A minimum direct gap of 5.89 eV, within 0.20 eV, is the target for a search among 9 crystals of space group R3c. Each candidate is calculated in turn with HSE06 in VASP.

Earlier calculations give the volume per atom of every candidate, as listed in the following table.

```
candidate  volume per atom (Å³)
LiNbO3                   10.507
LiTaO3                   10.512
ZnSnO3                   11.275
AlGaO3                    9.038
AlInO3                   10.160
ScAlO3                    9.780
LiTaSe3                  21.906
LiTaS3                   18.992
AlBiO3                   11.101
```

The choice is guided by earlier results for crystals of space group R3c, in which a larger volume per atom mostly came with a smaller minimum direct gap.

The first candidate is LiTaS3, with a calculated minimum direct gap of 1.73 eV.

A smaller volume per atom is sought because the last value is too low. The candidate AlGaO3 (9.038 Å³) is taken and gives 5.98 eV.

This is the crystal that was looked for. The search is concluded after two runs.